At which biaxial strain in the (001) plane does SiO2 (rutile) reach a band gap of 7.68 eV, within 0.05 eV? We answer this with HSE06@PBE calculations in GPAW 26.7.0. The structures had been relaxed beforehand with PBE. We can run at -3.6, -2.4, -1.2 and 0 % only.

First, at 0 %: 7.16 eV. Because the first run already sat at one end of the range and came out too low, the search can only move to one side. With -1.2 %, the result is 7.37 eV. The direction was right, so we push on to -2.4 %, which gives 7.59 eV. The step went the right way but not far enough, so we go on to -3.6 %. It gives 7.82 eV. Among the available settings, none meets 7.68 eV within the tolerance. The two neighbours -3.6 % and -2.4 % enclose it, with -2.4 % closest at 7.59 eV. Linear interpolation between their results gives about -2.9 %.